At which strain along [010] under uniaxial stress does the uniaxial stress of Co3Ni2Si10 (C2/m) come to 5.78 GPa, within 0.50 GPa? Calculations with MACE-MPA-0 in MACE are used to answer this. Runs can be performed at -3, -1.5, +1.5 and +3 %, and at no other setting.

A first calculation at -3 % gives -5.36 GPa. It is known that more stretching needs more tensile stress. As the value was too low, the search moved to -1.5 %, and the result was -2.83 GPa. A straight line through the last two runs reaches the target at about +3.6 %. The nearest available setting is +3 %, which gives 5.51 GPa. This lies within the tolerance of the target value, and the search ends here.